Selecting from crystals of space group C222 by density

Aim: among 10 crystals of space group C222, find one with a density of 5.9 g/cm³, within 0.2 g/cm³. Candidates are calculated one by one with MACE-MPA-0 in MACE. The mean atomic mass is already known for each candidate:

\begin{tabular}{lr}
\hline
candidate & mean atomic mass (u) \\
\hline
Ta4Al11Ni & 67 \\
AgAuBi8 & 198 \\
Zr4Ta4SiCN4 & 85 \\
Hf2TiVO8 & 49 \\
Hf2TiWO8 & 60 \\
Ti2NbSi6 & 40 \\
Hf3TiO8 & 59 \\
NbAl6W2 & 69 \\
TiSn3O8 & 44 \\
Ta2CrSi6 & 65 \\
\hline
\end{tabular}

Among crystals of space group C222, those with a higher mean atomic mass have mostly had a higher density in earlier results. The choice follows this trend.

First run on Ta4Al11Ni: 7.4 g/cm³.

The result is too high. The next candidate is Ti2NbSi6, with a lower mean atomic mass of 40 u. It gives 4.6 g/cm³.

From a linear estimate the target lies at a mean atomic mass of about 53 u. Hf2TiVO8, with 49 u, comes nearest of those left and gives 6.2 g/cm³.

Since the value is above the target, TiSn3O8 follows, with its lower mean atomic mass of 44 u. It gives 5.4 g/cm³.

End of search, four runs in total. By the results and the rule used to choose candidates, the mean atomic mass sought lies between 44 u and 49 u. No untried candidate has a mean atomic mass in this window. Closest: Hf2TiVO8, with 6.2 g/cm³.